Calculations with PBEsol, run in VASP, can tell us at which pressure the lattice parameter a of Cu2O (Pn-3m) comes to 4.14 Å, within a tolerance of 0.01 Å. It helps to keep in mind that the calculations cover just 0, 4, 8 and 16 GPa, and nothing beyond these settings.

Starting at 16 GPa, the calculation returns 4.10 Å. It is known that pressure usually shortens the lattice parameters. Because the result obtained so far is too low, the next run uses 4 GPa, and it yields 4.19 Å. Drawing a straight line through the two most recent results points to about 10.7 GPa. We take the closest setting, 8 GPa, and get 4.16 Å. The search ends without a match. Between 8 GPa and 16 GPa, which sit next to each other among the available settings, the result passes through 4.14 Å, but neither run lands close enough. Of the two, 8 GPa comes nearest, at 4.16 Å. Interpolating in a straight line suggests the target would be reached at about 10.7 GPa.